# Solution: choosing the strain along [100] under uniaxial stress that gives Ru2SiGe (P2_1) its wanted volume per atom

The task is to find the strain along [100] under uniaxial stress at which Ru2SiGe (P2_1) has a volume per atom of 13.707 Å³, within 0.009 Å³. The runs use PBEsol in GPAW 26.7.0. Only the following settings are available: 0, +1.5, +3 and +4.5 %.

The first run, at 0 %, gives 13.516 Å³. The value so far is too low. Since stretching a crystal usually gives it more volume, the next setting is +1.5 %, which gives 13.575 Å³. From the last two runs, a linear estimate gives about +4.9 %. Of the settings available, +4.5 % is nearest: 13.701 Å³. This is within the tolerance, so the search ends here.